Density among crystals of space group R3

Which of these 12 crystals of space group R3 has a density of 6.6 g/cm³, within 0.1 g/cm³? Each candidate is calculated in turn, with SevenNet-l3i5+D3(BJ) in SevenNet 0.13.0.

Known beforehand: the mean atomic mass of every candidate.

```json
[
  {"candidate": "HfZn2GeO6", "mean atomic mass (u)": 48},
  {"candidate": "LaScFeBiO6", "mean atomic mass (u)": 54},
  {"candidate": "Al5GaN6", "mean atomic mass (u)": 24},
  {"candidate": "La2YScO6", "mean atomic mass (u)": 51},
  {"candidate": "Zn2GeSnO6", "mean atomic mass (u)": 42},
  {"candidate": "Ga3InO6", "mean atomic mass (u)": 42},
  {"candidate": "HfZn2PbO6", "mean atomic mass (u)": 61},
  {"candidate": "ZnCdGe2O6", "mean atomic mass (u)": 42},
  {"candidate": "HfZn2SnO6", "mean atomic mass (u)": 52},
  {"candidate": "La5ScO9", "mean atomic mass (u)": 59},
  {"candidate": "LaYScAlO6", "mean atomic mass (u)": 40},
  {"candidate": "HfZn2SiO6", "mean atomic mass (u)": 43}
]
```

In crystals of space group R3, the density is mostly higher where the mean atomic mass is higher. Earlier results show this, and we use it to choose.

For HfZn2PbO6, the first candidate, the calculation gives 8.4 g/cm³. Too high. Next comes a crystal with a lower mean atomic mass, HfZn2GeO6 (48 u). Result: 7.4 g/cm³. From the last two results, a straight line gives a mean atomic mass of about 38 u. The candidate LaYScAlO6, at 40 u, is nearest. It gives 5.3 g/cm³. Draw a straight line through the last two results. The target falls at a mean atomic mass of roughly 45 u. Next: HfZn2SiO6, with 43 u. It gives 7.1 g/cm³. The last result is too high. So a crystal with a lower mean atomic mass is next: Zn2GeSnO6, with 42 u. It gives 6.5 g/cm³. The tolerance is met, so this is the crystal we wanted.